## Finding the biaxial strain in the (001) plane that gives SiC (I-4m2) a chosen density

The biaxial strain in the (001) plane is varied until the density of SiC (I-4m2), calculated with PBEsol in VASP, lies within 0.01 g/cm³ of 3.09 g/cm³. The choice is limited to -2, -1, 0, +1 and +2 %, since runs are possible only there.

A first run at 0 % yields 3.15 g/cm³. So far the result is too high, and stretching a crystal usually lowers its density. The search therefore continues with +2 %, giving 3.09 g/cm³. The result is within the tolerance, and no further run is needed.